Target for this series: a volume per atom of 15.496 Å³ for Mn2Ir2SiSn (Pmn2_1), within 0.030 Å³, by adjusting the biaxial strain in the (001) plane. Calculations are done with PBE in VASP. Only the settings -2, -1, 0, +1 and +2 % were available for the calculations.

Starting at 0 %, the calculation yielded 15.810 Å³. It is known that stretching a crystal usually gives it more volume. As the present value is too high, the search moved to -1 %, which gave 15.654 Å³. The last two results, joined by a straight line, indicate roughly -2.0 %. At -2 %, the closest setting, the result was 15.511 Å³. The result agrees with the target of 15.496 Å³ within the tolerance, so no further runs are needed. The search took three runs.